### Sn2SeS3 (Cm): adjusting biaxial strain in the (100) plane to reach a prescribed mean nearest-neighbour distance

At what biaxial strain in the (100) plane does Sn2SeS3 (Cm) attain a mean nearest-neighbour distance of 2.582 Å, to within 0.002 Å? Calculations with MACE-MPA-0+D3(BJ) in MACE 0.3.16 are used to answer this. Within this study, a crystal can be evaluated at -1.5, -0.75, 0, +0.75 and +1.5 % only.

At 0 %, the initial calculation yields 2.597 Å.

The result up to this point is too high. Given that stretching a crystal usually moves its atoms apart, the setting -0.75 % is examined next. It gives 2.589 Å.

A straight line through the last two results reaches the target at about -1.41 %. The nearest available setting, -1.5 %, gives 2.582 Å.

This value satisfies the tolerance, and the search therefore ends.

The following table summarises all runs in the sequence in which they were performed.

```
strain (%)  mean nearest-neighbour distance (Å)
0                                         2.597
-0.75                                     2.589
-1.5                                      2.582
```